## Picking out one of the crystals of four elements by its band gap

Which of these 11 crystals of four elements has a band gap of 1.966 eV, within 0.100 eV? I calculated the band gap one candidate at a time with HSE06 in VASP. These runs start from structures that PBE had already relaxed.

Each candidate's mean atomic mass is already available. The list:

```json
[
  {"candidate": "AlIn3As2P2", "structure": "Pm", "mean atomic mass (u)": 72.90},
  {"candidate": "Al2GaInN4", "structure": "P-42m", "mean atomic mass (u)": 36.82},
  {"candidate": "NaBiTeSe", "structure": "R3m", "mean atomic mass (u)": 109.64},
  {"candidate": "GePb4Te2Se3", "structure": "Cm", "mean atomic mass (u)": 139.35},
  {"candidate": "ZrHfSi2O8", "structure": "I-4", "mean atomic mass (u)": 37.82},
  {"candidate": "TaV2PO10", "structure": "Pm", "mean atomic mass (u)": 33.84},
  {"candidate": "CsLiSO", "structure": "P3m1", "mean atomic mass (u)": 46.98},
  {"candidate": "ScZnGaO4", "structure": "R3m", "mean atomic mass (u)": 34.87},
  {"candidate": "Sn2Pb3Te3Se2", "structure": "I4mm", "mean atomic mass (u)": 139.98},
  {"candidate": "TiSiN2O", "structure": "P2_1", "mean atomic mass (u)": 23.99},
  {"candidate": "LaNbSi2O8", "structure": "I-4m2", "mean atomic mass (u)": 34.66}
]
```

For crystals of four elements, previous results show the band gap is mostly smaller where the mean atomic mass is higher. We use this to pick the next candidate. First candidate: TiSiN2O. Its band gap comes out at 3.691 eV. That's too high, so next is a crystal with a higher mean atomic mass: CsLiSO, at 46.98 u. It gives 1.939 eV. That matches the target of 1.966 eV, and the search is done after two runs.